For MgZn3Cd3Se7 (R3m), the mean nearest-neighbour distance depends on the biaxial strain in the (0001) plane. Using PET-OMat-S in UPET 0.3.1, we search for the biaxial strain in the (0001) plane that gives 2.566 Å, within 0.001 Å. Consider only 0, +1.5, +3 and +4.5 %, since runs at any other setting are not possible here.

At +4.5 %, the calculation yields 2.573 Å. The value so far is too high. Since stretching a crystal usually moves its atoms apart, the next setting is +3 %. It gives 2.566 Å. This meets the target of 2.566 Å within the tolerance. The search ends after two runs.